The aim was to find which of 9 crystals of four elements has a formation energy of -0.443 eV/atom to within 0.080 eV/atom. Candidates were calculated one after another with the unnamed plane-wave code at the PBE level.

The table below summarizes the mean atomic mass of the candidates, which was known prior to the search.

| candidate | structure | mean atomic mass (u) |
|---|---|---|
| VCr2AlO6 | R3 | 27.8 |
| HfGaN2F | P-6m2 | 59.0 |
| ZrHfTi2O8 | Amm2 | 41.1 |
| AlIn2Sb2P | P3m1 | 88.5 |
| ZrHfGe2O8 | Cm | 45.2 |
| Al5Sb2As2P | Cm | 55.9 |
| TiTa8AlC6 | P-6m2 | 99.7 |
| MgHfCu2S4 | P-3m1 | 57.3 |
| Li2TaVO6 | R-3 | 34.2 |

For crystals of four elements, earlier results indicate that the formation energy is mostly higher when the mean atomic mass is higher. This relation was applied in selecting the candidates.

The first candidate was VCr2AlO6, for which a formation energy of -2.235 eV/atom was obtained. This result is too low, so a crystal with a higher mean atomic mass was chosen next: HfGaN2F, whose mean atomic mass is 59.0 u. It gave -1.122 eV/atom. The result lay below the target. Accordingly, a candidate with a higher mean atomic mass was selected, namely AlIn2Sb2P (88.5 u), which gave -0.142 eV/atom. The search did not yield the wanted crystal. According to the rule followed and the results collected, its mean atomic mass should lie between 59.0 u and 88.5 u. No candidate that remains untried has a mean atomic mass in this interval. The closest result was obtained for AlIn2Sb2P, for which -0.142 eV/atom was computed.